**Search among crystals of four elements for a chosen band gap**

The aim is to find, among 13 crystals of four elements, a crystal whose band gap is 1.4 eV to within 0.1 eV. The band gap was computed with PBE in SIESTA 5.4.2, one candidate at a time.

Earlier calculations give the formation energy of every candidate. These values are collected in the table below.

| candidate | formation energy (eV/atom) |
|---|---|
| Sc2CdPbO6 (P-6m2) | −2.06 |
| Al3Ga4As4P3 (R3m) | −0.46 |
| Li2Nb2ZnO7 (I4/mmm) | −2.29 |
| In3Au2Pd2Sn (Pmm2) | −0.31 |
| Li2Pt3SN8 (R-3m) | 0.50 |
| Ca2ZnCdO4 (Cm) | −2.10 |
| Na2Bi2S3O (Imm2) | −0.85 |
| Sr4ZrHf3O12 (P4/m) | −3.53 |
| ZrSi5Ge4C2 (Cm) | 0.14 |
| Ba2SrSn3O9 (P4/mmm) | −2.18 |
| Mg3SiGe2N6 (P31m) | −0.65 |
| Zr3Nb3CN5 (Cm) | −1.44 |
| Y4Ti3SnO14 (R-3m) | −3.19 |

Among crystals of four elements, a higher formation energy mostly goes with a smaller band gap, according to earlier results. This guides which candidate to try next. The search begins with Zr3Nb3CN5. Its band gap is 0.0 eV. Since the result is too low, we moved to a lower formation energy and calculated Y4Ti3SnO14 (−3.19 eV/atom), obtaining 3.0 eV. Fitting a straight line to the last two results gives a formation energy of about −2.26 eV/atom for the target. The next candidate is Li2Nb2ZnO7 (−2.29 eV/atom), the nearest one remaining, which gives 1.3 eV. This crystal is the one we were looking for, and the search ends here.